Adjustment of strain along [001] under uniaxial stress to obtain a given minimum direct gap in ZnGeP2 (I-42d)

This section determines the strain along [001] under uniaxial stress at which the minimum direct gap of ZnGeP2 (I-42d) reaches 1.366 eV, within 0.001 eV. The question is answered by calculations with PBEsol in VASP. Results can be obtained at 0, +0.5, +1 and +1.5 %, and at no other settings.

The starting point is 0 %, which gives 1.251 eV. At the limit of the range the value obtained was lower than required. The search therefore moves inward to +0.5 %, for which the calculation gives 1.308 eV. A linear estimate based on the last two results places the target near +1.01 %. The run is therefore made at +1 %, the closest available setting, and yields 1.364 eV. The last run approached the target but did not reach it. Continuing in the same direction, a calculation at +1.5 % returns 1.366 eV. The result is therefore close enough to the target of 1.366 eV, and the search ends after four runs.